### Matching a wanted band gap within crystals that contain sodium

Out of 14 crystals that contain sodium, which has a band gap of 6.5 eV, within 0.2 eV? I computed candidates one after another with mBJ in VASP. All structures had been relaxed with PBEsol before these runs. The table gives the mean atomic mass, known beforehand for all candidates.

| candidate | mean atomic mass (u) |
|---|---|
| Na4Mg2SeS3 (Fmm2) | 31.57 |
| NaLiTaNbO6 (C2) | 39.98 |
| NaHgSb (P6_3/mmc) | 115.11 |
| NaLiO (P4/nmm) | 15.31 |
| Na2ScH4ClO4 (P4/nmm) | 16.20 |
| NaSn2BiO6 (Cmm2) | 56.54 |
| NaCoO2 (R-3m) | 28.48 |
| NaAlH4 (P4_2/nmc) | 9.00 |
| Na4ICl3 (Pm-3m) | 40.65 |
| NaSn2BiO6 (R3) | 56.54 |
| NaTlH2O2 (Pm) | 43.56 |
| NaTi2BiO6 (R3) | 42.37 |
| NaSbS2 (R-3m) | 52.22 |
| Na2Zn2SeC (P4mm) | 44.62 |

For crystals that contain sodium, previous calculations show mean atomic mass and band gap mostly moving in opposite directions: a higher mean atomic mass, a smaller band gap. The choice follows from that.

First up: NaCoO2, giving 4.0 eV.

Fell short. Next, NaAlH4, whose mean atomic mass is lower at 9.00 u, gives 6.4 eV.

It matches 6.5 eV, which ends the search after two runs.